Using GPAW 26.7.0 with PBE+D3(BJ), we search for the strain along [1-100] under uniaxial stress at which the uniaxial stress of SnS2 (CdI2 type) comes to 1.06 GPa within 0.10 GPa. The calculations are limited to a fixed set of settings, namely -1, -0.5, +0.5 and +1 %.

The first run, at −0.5 %, gives −0.58 GPa.

So far the value is too low. Since more stretching needs more tensile stress, the next run moves to the side that this points to, with +1 %, and gives 1.13 GPa.

With the result inside the tolerance around the target of 1.06 GPa, the search is complete.